Screening crystals of space group C2/m by volume per atom

Which of 10 crystals of space group C2/m has a volume per atom of 11.71 Å³, within 0.70 Å³? We answer this by calculating the volume per atom with PET-OMat-S+D3(BJ) in UPET 0.3.1, one candidate after the other. To guide the choice, here is the mean atomic mass of every candidate, known before the search.

```
candidate	mean atomic mass (u)
GaInO3	47
CuAsCl4	47
MnH4Cl2O2	18
CaCdI4	110
GaAuBr4	98
CaCdBr4	79
Sb4Te4SeS	111
CaCdCl4	49
Y2ScAlN4	38
Sc3AlN4	27
```

Among crystals of space group C2/m, a higher mean atomic mass has mostly gone with a larger volume per atom in earlier results, and the search uses this to choose the next candidate.

1. For the first candidate, GaInO3, the calculation gives 12.62 Å³.
2. Since the value is too high, we pick Y2ScAlN4, whose mean atomic mass is lower at 38 u. The calculation gives 12.10 Å³.

We have found a match in Y2ScAlN4, at 12.10 Å³, after two runs.